### Screening band gaps of crystals that contain aluminium

Which of 13 crystals that contain aluminium has a band gap of 1.4 eV, within 0.1 eV? Candidates are calculated one at a time with PBEsol in Quantum ESPRESSO 7.5. Earlier calculations already give the mean nearest-neighbour distance of every candidate, listed below.

| candidate | mean nearest-neighbour distance (Å) |
|---|---|
| La2TiAlSe6 (Fm-3m) | 2.63 |
| NbAl2Ir (I-4m2) | 2.72 |
| Al3Sb2P (I-4m2) | 2.54 |
| YAl2InO6 (P-3m1) | 1.93 |
| AlAgS2 (P-4m2) | 2.33 |
| AlGaSe3 (Cm) | 2.44 |
| AlCuAg (I4mm) | 2.59 |
| Sc2Al2GaP5 (Imm2) | 2.40 |
| ScAlCdAu (F-43m) | 2.87 |
| Al3SbP2 (Imm2) | 2.41 |
| Mo2AlN (P6_3/mmc) | 2.30 |
| AlGaSe3 (R-3c) | 2.40 |
| CaLiAlF6 (P312) | 1.89 |

For crystals that contain aluminium, past results show a larger mean nearest-neighbour distance usually together with a smaller band gap. Candidates are picked accordingly.

1. The search starts with Al3Sb2P, whose band gap comes out at 0.8 eV.
2. The result lies below the target, so the search moves to a smaller mean nearest-neighbour distance. AlGaSe3 (Cm), at 2.44 Å, gives 0.7 eV.
3. Against expectation, AlGaSe3 (Cm) lands further from the target. Clearly mean nearest-neighbour distance is not the only factor, and the search continues. With the value too low, AlAgS2 comes next for its smaller mean nearest-neighbour distance of 2.33 Å, and it gives 1.4 eV.

Close enough to 1.4 eV. This crystal is the one, found after three runs.